In this exercise we ask at which share of Tl replaced by Ga the volume per atom of LaMgTl (P-62m) reaches 27.8 Å³, within 0.2 Å³. We answer the question with PBE calculations in the unnamed code. Only 0, 33.3, 66.7 and 100 % are available as settings for the runs, and any answer must be chosen from among them.

As a starting point we take 100 %, and the result is 25.7 Å³.

Run one took an extreme setting and fell short. Settings on one side are all that is left. Trying 66.7 % gives 26.9 Å³.

A straight line through the last two runs reaches the target at about 42 %. The nearest available setting is 33.3 %, and it gives 27.8 Å³.

This result is within the tolerance, which completes the search.